Single layers: identification of a crystal with a specified effective electron mass

Task: among 8 single layers, find one with an effective electron mass of 0.164 mₑ ± 0.010 mₑ. Candidates are calculated one by one with PBE in GPAW. Prior to these calculations, all structures had been relaxed with rev-vdW-DF2. The table below lists the minimum direct gap for each candidate, as obtained in earlier calculations.

| candidate | minimum direct gap (eV) |
|---|---|
| Ge2SeS | 1.38 |
| GeSnSeS | 1.52 |
| ScGe2SbSe5 | 0.77 |
| ZnPtO2 | 1.19 |
| B2SeC | 2.88 |
| Ge2Sn2Se3S | 1.18 |
| GeI2 | 2.55 |
| BN | 4.59 |

For single layers, a larger minimum direct gap has mostly been found together with a larger effective electron mass in earlier results. The next candidate was selected on this basis.

The search begins with B2SeC, which gives 0.440 mₑ. Too high. Next is ZnPtO2, whose minimum direct gap is smaller (1.19 eV). Result: 0.162 mₑ. With this result the search ends, since this crystal is the one being looked for.